### Which of the crystals of space group C2 has the wanted band gap

There are 8 crystals of space group C2 to choose from. The aim is a band gap of 3.357 eV, within 0.100 eV. Candidates are calculated one after the other with PBEsol in VASP. Earlier calculations give the mean nearest-neighbour distance for every candidate. The following table lists them.

| candidate | mean nearest-neighbour distance (Å) |
|---|---|
| Sc2GaInSi4O14 | 1.71 |
| MgZn4CdS6 | 2.35 |
| HfSiGeSnO8 | 1.73 |
| TaCrP8 | 2.23 |
| Sc2ZnTe2Se2 | 2.55 |
| Al8Cu3Rh | 2.49 |
| CdHgAs2P2 | 2.42 |
| In9Pb | 3.15 |

Among crystals of space group C2, a larger mean nearest-neighbour distance mostly goes with a smaller band gap. We use this to guide the search.

1. The search starts with CdHgAs2P2, which gives 0.000 eV.
2. The value is too low. A smaller mean nearest-neighbour distance is called for, so Sc2GaInSi4O14 comes next (1.71 Å). The result is 3.852 eV.
3. The last two results define a straight line. It reaches the target at a mean nearest-neighbour distance of about 1.80 Å. Among those left, HfSiGeSnO8 is closest, at 1.73 Å, and gives 3.359 eV.

With this result the target is met. The search ends here.